This search addresses the strain along [110] under uniaxial stress at which ScPO4 (I4_1/amd) attains a transverse strain of 0.237 % (tolerance 0.050 %), using UPET at the PET-MAD-S 1.6 level. Calculations were restricted to -1.5, -0.75, +0.75 and +1.5 %.

The first run, at +1.5 %, gives -0.502 %.
Because a crystal that is stretched in one direction usually shrinks across it and the current value was too low, +0.75 % was chosen for the next run, giving -0.254 %.
Linear estimation based on the last two runs gives a setting of about -0.73 %. The run at -0.75 %, the closest available, results in 0.252 %.
The tolerance is therefore satisfied, and the search was completed after three runs.